# Using the biaxial strain in the (001) plane to reach a target volume per atom for Al4CuRu (P4/mmm)

Suppose we need the volume per atom of Al4CuRu (P4/mmm) to be 16.98 Å³, to within 0.02 Å³. At which biaxial strain in the (001) plane does that happen? Calculations with MACE-MPA-0 in MACE can tell us. In this tutorial, the only settings we can run are 0, +0.75, +1.5 and +2.25 %.

The first calculation, at +0.75 %, gives 16.75 Å³.
So far the value is too low. Since stretching a crystal usually gives it more volume, the next setting should lie on the side this points to, so we try +2.25 %. It gives 16.97 Å³.
Since this lies within the tolerance, no further runs are needed.